**Finding a crystal with a required band gap among crystals that contain indium**

Here we search 13 crystals that contain indium for one with a band gap of 0.86 eV, accepting a deviation of 0.10 eV. The calculations, made one candidate at a time, use HSE06 in the unnamed plane-wave code. The geometry of each crystal was fixed in advance by a relaxation with r2SCAN. We already know the mean atomic mass of all candidates. It is listed below.

```
candidate    structure  mean atomic mass (u)
AgInTe2            R3m                   119
In4GeSb2Se       I-42m                   107
Y2ScGa2InN6         Cm                    47
GaInO3            R-3c                    47
InAgAu2          I-4m2                   154
Ga3InTe2S4          Cm                    71
GaIn5SbP5         Pmm2                    77
GaIn4Sb5         I-4m2                   114
Zr3AlIn2        P4/mmm                    88
GaInTe2           I222                   110
AlIn2Cu3O6        C2/m                    45
LuAl2InO6       P4/mmm                    44
Ga5InN6           P3m1                    46
```

It helps to know a trend seen in earlier results for crystals that contain indium: a higher mean atomic mass usually comes with a smaller band gap. We rely on this trend when picking candidates.

Our starting candidate is Zr3AlIn2, whose band gap is found to be 0.00 eV. The result lies below the target. We therefore turn to Ga3InTe2S4, which has a lower mean atomic mass of 71 u, and obtain 2.82 eV. Assuming a straight line through the two most recent points, the target should correspond to a mean atomic mass of about 83 u. We therefore calculate GaIn5SbP5, whose mean atomic mass of 77 u is closest, and obtain 0.75 eV. In summary, the search closes without a result. The results so far and the guiding rule point to a mean atomic mass between 71 u and 77 u, but no untried candidate lies in that range. Across three runs, the closest value was 0.75 eV, obtained for GaIn5SbP5.